Question: at which pressure does the lattice parameter b of PaRbF6 (Cmme) reach 9.541 Å, within 0.080 Å? Answered by calculations with r2SCAN+D3(BJ) in the unnamed plane-wave code. Runs can be made only at 0, 2.5, 5 and 7.5 GPa.

Starting at 2.5 GPa: 10.086 Å. Result so far: too high. Known relation: pressure usually shortens the lattice parameters. Next setting accordingly: 7.5 GPa. Value: 9.489 Å.

This is within the tolerance, and the search ends. Interpolating between the runs gives about 7.06 GPa for exactly 9.541 Å.